Which of 9 crystals of space group I4/mmm that contain carbon has a mean nearest-neighbour distance of 2.2182 Å, within 0.0300 Å? We calculate the mean nearest-neighbour distance one candidate at a time with LDA in GPAW 26.7.0.

Below is the mean atomic mass for all candidates, known before the search starts.

| candidate | mean atomic mass (u) |
|---|---|
| C | 12 |
| YC2 | 38 |
| Li2CN2 | 11 |
| Zr2TaC3 | 67 |
| Zr2HfC3 | 66 |
| Hf2CS2 | 87 |
| CaC2 | 21 |
| LaC2 | 54 |
| Zr2TiC3 | 44 |

To pick the next candidate, it helps that in earlier results for crystals of space group I4/mmm that contain carbon, those with a higher mean atomic mass mostly had a larger mean nearest-neighbour distance.

The search begins with Hf2CS2. Its mean nearest-neighbour distance is 2.3462 Å.

Being too high, this points towards a lower mean atomic mass. The candidate Zr2TaC3, with a mean atomic mass of 67 u, gives 2.2341 Å.

That fits the target of 2.2182 Å, so this crystal is the answer.